### Searching crystals of 5 elements for a target band gap

The question is which of 8 crystals of 5 elements has a band gap of 4.1 eV. A tolerance of 0.1 eV is allowed. Each candidate is calculated one at a time with r2SCAN0 in VASP 6.6.1. All structures had been relaxed with PBEsol before this step.

The table below lists the known mean atomic mass of each candidate.

```
candidate              mean atomic mass (u)
Rb2Ti2Au2PN3 (Fmm2)                    73.4
AgAuHg2Te2I2 (Pmc2_1)                 151.9
Ag3AuHg4Te4I4 (Pm)                    146.3
NaSrLiGeS4 (I-4)                       39.8
BaSrZrTiO6 (F-43m)                     46.0
AgAu3Hg4Te4I4 (Pm)                    157.4
Zn2Cd2TeSe2S (P3)                      84.1
HfZnGeSnO6 (R3)                        53.1
```

Earlier results for crystals of 5 elements show a pattern. Those with a higher mean atomic mass mostly have a smaller band gap. This guides the choice. First candidate: NaSrLiGeS4, with a band gap of 4.5 eV. This is too high. So a crystal with a higher mean atomic mass comes next. That is HfZnGeSnO6, with a mean atomic mass of 53.1 u. It gives 4.1 eV. This matches the target of 4.1 eV. The crystal sought is found after two runs.